The question is simple to state: what biaxial strain in the (100) plane gives Ba3HfTi2O9 (Pmm2) an in-plane stress of -6.853 GPa, to within 0.600 GPa? Calculations with PET-OMat-S in UPET provide the answer. I can only run the calculation at the following settings: -2.4, -1.2, +1.2 and +2.4 %.

A run at -1.2 % comes first, and it yields -3.244 GPa.

My result is too high at this point. Since more stretching needs more tensile stress, the next setting should be -2.4 %. It gives -7.012 GPa. With this I have reached -6.853 GPa within the tolerance, after two runs in all.